At what strain along [11-20] under uniaxial stress does the volume per atom of TiSiC2 (P3m1) come to 11.75 Å³, within 0.01 Å³? Calculations with PET-MAD-S 1.6 in UPET provide the answer. I could run the calculations only at the following settings: 0, +0.75, +1.5 and +2.25 %.

At 0 %, the first calculation yielded 11.72 Å³. The last result was too low, and because stretching a crystal usually gives it more volume, the following run used +0.75 %. It returned 11.75 Å³. This falls within the tolerance, and the search was complete.